**Required share of N replaced by C for a given density of states near the Fermi level of Ca2N (R-3m)**

The question is at which share of N replaced by C the density of states near the Fermi level of Ca2N (R-3m) reaches 0.400 states/eV per atom, within 0.005 states/eV per atom. I answer it with PBEsol calculations in Quantum ESPRESSO. The settings open to me are 0, 8.33, 14.29 and 25 %. Nothing in between can be run.

A first calculation at 0 % yields 0.305 states/eV per atom.

I began at one end of the available settings. The value was too low, so the only settings left to try were on one side, and I continued with 8.33 %. It gave 0.343 states/eV per atom.

The straight line through the last two results meets the target at about 20.8 %. At 25 %, the closest setting, the result is 0.400 states/eV per atom.

The result is within tolerance of the target, so no further runs are needed. Total: three runs.

For reference, I have collected all runs in the table that follows, in the order in which they were made.

```
share replaced (%)  DOS within 0.4 eV of the Fermi level (states/eV per atom)
0                                                                       0.305
8.33                                                                    0.343
25                                                                      0.400
```